This study searches for the biaxial strain in the (001) plane that brings the volume per atom of InP (zinc blende) to 25.88 Å³, to within 0.04 Å³, using PBEsol calculations in the unnamed plane-wave code. Runs can be performed at -1.2, 0, +1.2 and +2.4 %, and at no settings in between.

The search begins at 0 %, with a result of 25.39 Å³.

At this point the result is too low. It is known that stretching a crystal usually gives it more volume. This points the search toward +2.4 %, where the value is 25.89 Å³. The result lies within the tolerance, and the search is complete after two runs.